Which of 10 crystals of space group P-42m has a Young's modulus of 35.2 GPa, within 8.0 GPa? We calculate the Young's modulus one candidate at a time with PET-OMat-S in UPET 0.3.1.

We already have the mean nearest-neighbour distance for all candidates from earlier calculations. Here they are:

```
candidate   mean nearest-neighbour distance (Å)
B4As2PN                                   1.838
Zn2CdHgS4                                 2.427
Ga2FeS4                                   2.316
Ga4SbAs2P                                 2.479
In4SbAs2P                                 2.668
MgZn2CdSe4                                2.534
Al4SbAs2P                                 2.474
Ga2NiTe4                                  2.556
In4Sb2AsP                                 2.698
B4SbAs2P                                  2.066
```

For crystals of space group P-42m, earlier calculations suggest that the mean nearest-neighbour distance and the Young's modulus tend to move in opposite directions: a larger mean nearest-neighbour distance mostly means a lower Young's modulus. That guides which candidate to try.

1. To start, we calculate MgZn2CdSe4 and get 56.0 GPa.
2. Being too high, this points towards a larger mean nearest-neighbour distance. The candidate Ga2NiTe4, with a mean nearest-neighbour distance of 2.556 Å, gives 30.7 GPa.

With that, the crystal we were after is found, after two runs.